The aim is to establish, by r2SCAN calculations in VASP, the biaxial strain in the (001) plane at which the in-plane stress of HfSiSn2O8 (Pmmm) equals 11.981 GPa to within 1.000 GPa. The settings that can be calculated are -2, -1, +1 and +2 %. Values in between cannot be run.

At -1 % the result is -6.775 GPa. It is known that more stretching needs more tensile stress. As the present value is too low, the next run uses +2 %, which returns 11.541 GPa. That is close enough to the target, and the search stops at this point.